Target for CaZnO2 (P3m1): a mean nearest-neighbour distance of 1.9861 Å, within 0.0009 Å. I vary the biaxial strain in the (11-20) plane and calculate each setting with LDA in VASP. The settings available to me are -4.5, -3, -1.5 and 0 %, and no others.

I start at 0 %, which gives 2.0030 Å.

The last result is too high, and stretching a crystal usually moves its atoms apart. I therefore chose -3 % as the next setting. Result: 1.9890 Å.

The value moved toward the target without reaching it, so I continue to -4.5 % and get 1.9856 Å.

The result matches the target of 1.9861 Å closely enough, so I end the search.